To find the pressure that brings the volume per atom of Ti2AlMoC2 (P6_3mc) to 11.82 Å³ (within 0.02 Å³), I ran a series of PET-OMAD-S calculations with UPET. The settings available are 0, 2.5, 5 and 7.5 GPa. No other values can be run.

A first calculation at 7.5 GPa comes out at 11.66 Å³. At this point the result is too low. The physics helps here: pressure lowers the volume per atom. So 5 GPa is the sensible next step, and it returns 11.81 Å³. That meets the target within the tolerance, and the search ends here.